Calculations with TPSS in VASP are used to find at which biaxial strain in the (001) plane the mean nearest-neighbour distance of GaInAsP (Pmm2) comes to 2.4705 Å, within 0.0010 Å. Only the settings -1, -0.5, 0, +0.5 and +1 % can be used.

The first run, at 0 %, gives 2.4750 Å. The current result is too high. It is known that stretching a crystal usually moves its atoms apart. This points to -0.5 %, which gives 2.4704 Å.

This is within the tolerance, so the search ends. By interpolation, a value of exactly 2.4705 Å corresponds to about -0.489 %.